**A target transverse speed of sound among crystals of space group R3**

Among 14 crystals of space group R3, the aim is to find one with a transverse speed of sound of 3.53 km/s, within 0.08 km/s. The transverse speed of sound is calculated with SevenNet-l3i5 in SevenNet, one candidate at a time. The mean atomic mass of each candidate needs no new calculation. It is given in the table below.

\begin{tabular}{lr}
\hline
candidate & mean atomic mass (u) \\
\hline
Sc3AlGa4O12 & 31.64 \\
ScGa3O6 & 35.01 \\
ScAl3Ga4O12 & 29.84 \\
Ti2RuBiO6 & 50.18 \\
Li2PbTeO6 & 44.47 \\
Sc3AlO6 & 25.78 \\
MgZnSn2O6 & 42.31 \\
Y2ScAlO6 & 34.57 \\
Zn2GeSnO6 & 41.81 \\
SnSb2O6 & 50.91 \\
Zn3TeO6 & 41.97 \\
KNaTaNbO6 & 43.19 \\
LuAl2GaO6 & 39.47 \\
AlFeBi2O6 & 59.68 \\
\hline
\end{tabular}

For crystals of space group R3, the transverse speed of sound has mostly decreased as the mean atomic mass increased in earlier results. The choice of the next candidate follows this pattern.

1. For the first candidate, Ti2RuBiO6, the transverse speed of sound is 2.26 km/s.
2. This result is too low. A crystal with a lower mean atomic mass is taken next. This is ScGa3O6, with a mean atomic mass of 35.01 u, and it gives 3.65 km/s.
3. The result is above the target. Moving to a higher mean atomic mass leads to LuAl2GaO6, whose mean atomic mass is 39.47 u. The calculation gives 3.66 km/s.
4. The rule of thumb fails for LuAl2GaO6, whose result lies further from the target. Other factors besides the mean atomic mass must play a role. The search proceeds. Since the result is too high, a candidate with a higher mean atomic mass is chosen. Zn3TeO6 has a mean atomic mass of 41.97 u and gives 2.39 km/s.
5. The last two results define a straight line that meets the target at a mean atomic mass near 39.73 u. The candidate Zn2GeSnO6, with 41.81 u, comes closest. The calculation gives 3.52 km/s.

With this result the sought crystal is found. The search is complete.